**Locating the share of N replaced by C at which Ga3AlN4 (Cmmm) attains a given distance to the site's neighbours**

The aim of this series is to determine at which share of N replaced by C the distance to the site's neighbours of Ga3AlN4 (Cmmm) reaches 2.1177 Å, within 0.0002 Å. Calculations with PBE in VASP are used to answer this. The runs are restricted to 0, 6.25, 12.5 and 25 %, and no other settings are available.

The initial run was made at 25 % and produced 2.1380 Å. The first run used the setting at one end of the range, and its value came out too high. That leaves only the settings on one side, so 12.5 % is tried next. It gives 2.1176 Å. The result is within the tolerance, so no further runs are required. An interpolation between the runs indicates that a value of exactly 2.1177 Å corresponds to roughly 12.56 %.